## Setting the band gap of SiC (wurtzite) through control of shear strain between [11-20] and [1-100]

At which shear strain between [11-20] and [1-100] the band gap of SiC (wurtzite) reaches 2.752 eV, within 0.030 eV, is determined below by a series of mBEEF calculations in VASP. The available runs are restricted to the settings 0, +2.25, +4.5 and +6.75 %.

The first run, at 0 %, gives 2.845 eV. Because the initial run was made at the extreme setting and its value was too high, the search could continue in one direction only. At +2.25 % the value is 2.746 eV. The value is within the tolerance of the target, so the search stops here, after two runs in total. Interpolation between the runs places exactly 2.752 eV at about +2.11 %.